# Matching a wanted minimum optical phonon frequency within crystals of three elements

We search 13 crystals of three elements for a minimum optical phonon frequency of 45.74 cm⁻¹, allowing 3.00 cm⁻¹. The minimum optical phonon frequency of each candidate is computed separately with r2SCAN+D4 in VASP.

The table below lists the mean atomic mass of each candidate, which is already known:

```
candidate     structure  mean atomic mass (u)
GaAlAs2           P-4m2                  61.6
Ga2AsP             P3m1                  61.3
K4SeS              R-3m                  44.6
Cd4Se3S           P-43m                  89.8
GaAlSb2           P-4m2                  85.1
K2IBr            P4/mmm                  71.2
CsCdSb           P4/nmm                 122.4
CsKTe      half-Heusler                  99.9
CdH2O2            P-3m1                  29.3
GaInSb2            P3m1                 107.0
GaInSb2           P-4m2                 107.0
MgHgSe2            P3m1                  95.7
GaInAs2           P-4m2                  83.6
```

Among crystals of three elements, a higher mean atomic mass has mostly gone with a lower minimum optical phonon frequency in earlier results, and the search uses this as a guide.

The first candidate is CdH2O2, and its minimum optical phonon frequency comes out as 250.20 cm⁻¹.

To bring the value down, the next candidate has a higher mean atomic mass. This is CsCdSb at 122.4 u, giving 23.22 cm⁻¹.

The result falls short of the target. We move to a lower mean atomic mass and take GaInSb2 (P3m1) (107.0 u), which yields 35.61 cm⁻¹.

The straight line through the last two results reaches the target at a mean atomic mass of about 94.4 u. Next is MgHgSe2, whose mean atomic mass of 95.7 u is nearest, and the result is 32.45 cm⁻¹.

MgHgSe2 did not follow the expected trend: its result lies further from the target. Other factors besides the mean atomic mass matter, and the search continues. Since the value is below the target, we turn to Cd4Se3S, with a lower mean atomic mass of 89.8 u. It returns 43.65 cm⁻¹.

This crystal falls within the tolerance and is therefore the match. The search took five runs.